We want to know at which biaxial strain in the (0001) plane the in-plane stress of In4Te2SeS (P3m1) comes to 0.947 GPa, give or take 0.100 GPa. The calculations were done with PBE+D3(BJ) in GPAW. I should say that runs are possible at -1.5, -0.75, +0.75 and +1.5 % and at nothing in between.

The first run, at +0.75 %, gave 0.474 GPa.

Up to now the value is too low. It is known that more stretching needs more tensile stress. Following that, the search moves on to +1.5 %, where the result is 0.903 GPa. This result is close enough to 0.947 GPa, so no further runs are needed. The search took two runs in total.